## Searching over the share of Sb replaced by P for a wanted lattice parameter b in Al3Ga2Sb3As2 (Cm)

The question is at what share of Sb replaced by P the lattice parameter b of Al3Ga2Sb3As2 (Cm) equals 4.02 Å, give or take 0.02 Å. Each run is a PBE calculation in VASP. The available settings are 0, 33.3, 66.7 and 100 %, and no others.

The first run, at 33.3 %, gives 4.17 Å. The value is above the target. To see which way the setting acts, we try 66.7 % and get 4.06 Å.

That was the right way, though not far enough. A run further on, at 100 %, gives 3.96 Å. Between 66.7 % and 100 % there are no other settings, and the target of 4.02 Å lies between their results. Neither result is within the tolerance, so no setting fits. The best we have is 66.7 %, giving 4.06 Å. A linear estimate places the target near 80 %.